**Dependence of the density of Ga2Ge2Te5 (P-3m1) on biaxial strain in the (0001) plane**

A series of rev-vdW-DF2 calculations with VASP 6.6.1 was used to identify the biaxial strain in the (0001) plane at which the density of Ga2Ge2Te5 (P-3m1) comes to 6.266 g/cm³, within 0.009 g/cm³. Calculations are available only at the following settings: -1.5, 0, +1.5 and +3 %.

The search started at +3 % with a result of 6.179 g/cm³.

It is known that stretching a crystal usually lowers its density. As the value so far was too low, the search moved to +1.5 %, where the result was 6.201 g/cm³.

The last step went in the right direction but not far enough, so the next run was made further on, at 0 %. It gives 6.269 g/cm³.

This lies within the tolerance of the target value, and the search therefore stops here.

Interpolated between the runs, exactly 6.266 g/cm³ would be attained at roughly +0.07 %.